For Rb2CdCl4 (I4/mmm), the share of Cl replaced by I is sought at which a mean nearest-neighbour distance of 2.84 Å is obtained, with a tolerance of 0.02 Å. All runs were carried out with PET-MAD-S 1.6 in UPET. Runs are possible at 0, 25, 50, 75 and 100 % only, and no other settings were considered.

The first calculation, at 50 %, gives 2.98 Å. As the value is too high and one run gives no indication of the direction to take, the calculation is repeated at 75 %, yielding 3.08 Å.

A straight line through the last two results reaches the target at about 15 %. The nearest available setting, 25 %, gives 2.83 Å. This result meets the target within the tolerance. The search was accordingly concluded, three runs having been made in all.